### The search for a specified band gap among crystals that contain selenium

The task is to find, among 13 crystals that contain selenium, a crystal whose band gap is 1.7 eV, with a tolerance of 0.1 eV. Each candidate is calculated in turn using WC in Quantum ESPRESSO. The crystal structures had been relaxed beforehand with another method, PBEsol. The candidates, with their known mean atomic mass, are listed in the following table.

```
candidate           mean atomic mass (u)
ZrHfTi2Se8 (P422)                     83
LiAuSe (P4/mmm)                       94
Cd3Hg2SeS4 (R3m)                      95
Li3SbSe3 (R-3)                        54
Cd4Se3S (P-43m)                       90
GeSb2Te2Se2 (R-3m)                   104
Mg3ZnSe2S2 (Fmm2)                     45
Pb4SeS3 (R-3m)                       125
CdPb4SeS4 (Cm)                       115
Mg2AlAgSe4 (I-42m)                    62
Sn3Te2Se (I4/mmm)                    115
HgPbSe (P4/nmm)                      162
LiMg2AlSe4 (I-42m)                    50
```

Within crystals that contain selenium, earlier calculations suggest that a higher mean atomic mass usually comes with a smaller band gap. That tendency guides which candidate is tried next.

1. The first candidate is GeSb2Te2Se2, whose band gap comes out as 0.0 eV.
2. As the result lies below the target, the next choice is Mg3ZnSe2S2, with a lower mean atomic mass of 45 u. It gives 2.3 eV.
3. From the last two results, a straight line suggests a mean atomic mass of about 60 u. The remaining candidate closest to this is Mg2AlAgSe4 (62 u), giving 1.7 eV.

This crystal meets the requirement, and the search is complete.